## Finding a crystal with a target maximum atomic spin moment among films that contain oxygen

Using CP2K 2026.2 at the PBE level, I search 8 films that contain oxygen for a maximum atomic spin moment of 1.13 μB, with a tolerance of 0.10 μB, calculating one candidate at a time. The geometries come from an earlier relaxation with PBEsol, not from the method used for the properties. The density of states near the Fermi level of each candidate is known from earlier calculations and is listed in the table below.

| candidate | crystal structure | film | DOS within 0.2 eV of the Fermi level (states/eV per atom) |
|---|---|---|---|
| CrO2(100) | – | 9 Å, O at the surface | 0.37 |
| SrFeCuO3(010) | Amm2 | 3.9 Å | 0.31 |
| VO2(100) | rutile | 4.5 Å | 0.37 |
| Mg5Mn2Zn3O10(001) | – | 11 Å, Mn at the surface | 0.04 |
| TaCrO4(010) | Cmmm | 13.1 Å | 0.09 |
| TiOF(0001) | R-3m | 5.8 Å | 0.69 |
| TiRuO4(100) | Cmmm | 9.7 Å | 0.86 |
| Ti3SO5(110) | – | 10 Å, S at the surface | 0.15 |

Since earlier results for films that contain oxygen mostly pair a higher density of states near the Fermi level with a smaller maximum atomic spin moment, I use the density of states near the Fermi level to pick which candidate to try. For the first candidate, CrO2(100), the calculation gives 2.47 μB. The value lies above the target, so I select TiOF(0001), with a higher density of states near the Fermi level of 0.69 states/eV per atom. I find 1.10 μB. This crystal matches the target of 1.13 μB within the tolerance, so it is the one I was looking for. The search took two runs.